### Matching a target change in volume per atom within a set of point defects in crystals that contain sulfur

The question is which of 10 point defects in crystals that contain sulfur has a change in volume per atom of 0.808 %, within 0.080 %. The change in volume per atom is calculated for one candidate at a time with rVV10 in the unnamed plane-wave code.

Earlier calculations give the distance to the site's neighbours for every candidate, listed below.

| candidate | crystal structure | defect | mean distance to neighbours (Å) |
|---|---|---|---|
| Sb2AsS2 | C2/m | Al-doped, cell of 30 atoms | 2.61 |
| WMoSe3S | Pmn2_1 | Fe-doped, cell of 24 atoms | 2.49 |
| ZrS3 | P2_1/m | 12.5% V, +2% biaxial strain in the (001) plane | 2.57 |
| TaWMoS6 | P3m1 | Te-doped, cell of 36 atoms | 2.75 |
| BiS2 | C2/m | Sb-doped, cell of 36 atoms | 2.76 |
| NbMoS4 | P-6m2 | Re-doped, +3% biaxial strain in the (0001) plane, cell of 24 atoms | 2.44 |
| Ge2Sn2Se3S | Pm | 25% Tl | 3.07 |
| Bi2Te2S | R-3m | I-doped, cell of 35 atoms | 3.28 |
| W2Mo2TeS7 | Cm | As-doped, cell of 24 atoms | 2.63 |
| GaInSeS | P-6m2 | P-doped, cell of 32 atoms | 2.37 |

Earlier results for point defects in crystals that contain sulfur suggest that a larger distance to the site's neighbours usually goes with a larger change in volume per atom, and we use that to guide the choice. For the first calculation I took Fe-doped WMoSe3S. The result is -0.255 %. The value is below the target. A crystal with a larger distance to the site's neighbours is needed, so I took Sb-doped BiS2 (distance to the site's neighbours of 2.76 Å), and it gives -0.117 %. That falls short, so the next candidate is Ge2Sn2Se3S with 25% Tl, with a larger distance to the site's neighbours of 3.07 Å. Its result is 0.614 %. Too low, so the next choice is I-doped Bi2Te2S, whose distance to the site's neighbours is larger at 3.28 Å. The result is 1.097 %. To sum up the four runs: the results and the search rule point to a distance to the site's neighbours somewhere between 3.07 Å and 3.28 Å for the crystal we want. Looking through the candidates not yet tried, none has a distance to the site's neighbours in that interval. The best result so far remains 0.614 %, for Ge2Sn2Se3S with 25% Tl.